At what pressure does the mean nearest-neighbour distance of MoS2 (P6_3/mmc) reach 2.402 Å, within 0.001 Å? Calculations with rev-vdW-DF2 in VASP answer this. Calculations can be done for 0, 1.5, 3 and 4.5 GPa and for no other setting.

The first setting tried is 0 GPa. It yields 2.409 Å. So far the result is too high. We know that pressure usually brings the atoms closer together. That points to 1.5 GPa, which gives 2.404 Å. The value moved toward the target but did not reach it. A run further on, at 3 GPa, gives 2.399 Å. No setting meets the target of 2.402 Å. The neighbouring settings 1.5 GPa and 3 GPa bracket it, but neither result is within the tolerance. The closer one is 1.5 GPa, with 2.404 Å. A straight line between the two results reaches 2.402 Å at about 2.1 GPa.

Here are all the runs, in the order they were done.

\begin{tabular}{lr}
\hline
pressure (GPa) & mean nearest-neighbour distance (Å) \\
\hline
0 & 2.409 \\
1.5 & 2.404 \\
3 & 2.399 \\
\hline
\end{tabular}